Using PBE+D3(BJ) in the unnamed code, we looked for the biaxial strain in the (100) plane at which the in-plane stress of HfTaSe4 (P2/m) comes to 1.944 GPa, allowing a deviation of 0.400 GPa. Calculations are available only at -2.4, -1.2, +1.2 and +2.4 %, so the answer is limited to these settings.

At -2.4 %, the starting point, the result is -3.908 GPa. Given that more stretching needs more tensile stress, a value that is too low points toward +1.2 %, and the run there gave 1.785 GPa. With 1.785 GPa at +1.2 %, the target of 1.944 GPa is met, and the search ends after two runs.